Of 8 crystals of space group Cm, which reaches a shear modulus of 70.82 GPa, within 2.00 GPa? Calculations with PET-MAD-S 1.6 in UPET 0.3.1 answer this, one candidate at a time. For each candidate, the volume per atom from earlier calculations is:

\begin{tabular}{lr}
\hline
candidate & volume per atom (Å³) \\
\hline
Al2GaSb2P & 26.0 \\
Si4GeC & 16.7 \\
GaAlAs2 & 22.9 \\
Al2GaIn3Sb3As3 & 28.7 \\
AlIn3Sb2P2 & 28.6 \\
Ga2In3Sb4As & 31.1 \\
TaNbO3 & 11.5 \\
Hg10TeSe8S & 29.9 \\
\hline
\end{tabular}

For crystals of space group Cm, earlier results link a larger volume per atom to a lower shear modulus in most cases. The choice follows this rule.

First candidate: Ga2In3Sb4As. Its shear modulus comes out as 24.63 GPa. The value lies below the target, so GaAlAs2 is chosen for its smaller volume per atom, 22.9 Å³. It yields 39.73 GPa. The result lies below the target, so Si4GeC is tried next, as its volume per atom is smaller (16.7 Å³). It gives 72.08 GPa. The result is within the tolerance. This crystal is the one sought, found after three runs.